The task here is to find the biaxial strain in the (0001) plane at which Ti3AlC2 (P6_3/mmc) has a volume per atom of 12.518 Å³, allowing 0.030 Å³ either way. The calculations use r2SCAN in VASP 6.6.1. The settings at which I am able to carry out runs are -3, -2, -1 and 0 %.

I start with a run at 0 % and obtain 12.694 Å³. My result is too high at this point. Since stretching a crystal usually gives it more volume, the next setting should be −1 %. It gives 12.498 Å³. That meets the tolerance, and the search is complete. An interpolation between the runs suggests that exactly 12.518 Å³ corresponds to about −0.90 %.